## Progress report: pressure and the band gap of YInN2 (R-3m)

The aim of this search is the pressure that brings the band gap of YInN2 (R-3m) to 1.745 eV within 0.010 eV. All runs use PBEsol in VASP. I have set up calculations at 0, 1.5, 3 and 4.5 GPa only. Settings between these values are not possible.

My first calculation was at 4.5 GPa. The result is 1.835 eV. Since the first value, taken at one end of the available settings, was too high, the remaining candidates all lie on a single side. Next comes 3 GPa, and it gives 1.774 eV.

The last step went the right way but not far enough, so I moved on to 1.5 GPa, which gives 1.711 eV. The search stops here without success. Between the neighbouring settings 1.5 GPa and 3 GPa, the result passes the target of 1.745 eV, but neither of them comes within the tolerance. Of the two, 3 GPa is closer, giving 1.774 eV. Linear interpolation between their results puts the target at about 2.3 GPa.